### A target minimum direct gap among crystals that contain aluminium

Which of 14 crystals that contain aluminium has a minimum direct gap of 3.343 eV, within 0.200 eV, is settled here by calculating the candidates one after another with TPSS in VASP 6.6.1. Prior to the calculations reported here, each structure was relaxed with PBEsol.

Listed below is the mean atomic mass of each candidate, which is already known.

```
candidate           mean atomic mass (u)
AlIn3Sb4 (R3m)                       107
AlGa2InS6 (Cm)                        47
AlGa2InO6 (Cm)                        38
AlGa2InSe6 (Cm)                       76
LaYAl2O6 (Imm2)                       38
AlN (wurtzite)                        20
Al3As2P (P3m1)                        44
LaScAl2O6 (I-42m)                     33
AlIn2Sb2P (Imm2)                      89
AlGaO3 (Cm)                           29
AlGa2As3 (P-4m2)                      65
SrHfAl2O6 (P4/mmm)                    42
SrZrAl2O6 (P4/mmm)                    33
AlBAs2 (P-4m2)                        47
```

Earlier results for crystals that contain aluminium show that those with a higher mean atomic mass mostly have a smaller minimum direct gap. This guides the choice among the candidates.

With AlN as the first candidate, the result is 4.197 eV. To bring the value down, the next candidate is LaScAl2O6, whose mean atomic mass is higher at 33 u. The result is 3.189 eV. The tolerance is satisfied, which identifies this crystal as the one the search was looking for.